Exercise: at which biaxial strain in the (001) plane does the strain normal to the plane of MgSe (zinc blende) reach 1.89 %, within 0.40 %? Calculations with PBEsol in GPAW 26.7.0 answer this. The search is restricted to -3, -1.5, +1.5 and +3 %, since no other settings can be run.

Run 1, at +3 %, gives −4.63 %. Because a crystal that is stretched in a plane usually gets thinner across it, a result that is too low calls for −1.5 % next. It gives 2.09 %.

This is within the tolerance, and the search stops here, after two runs. An interpolation between the runs gives about −1.37 % for exactly 1.89 %.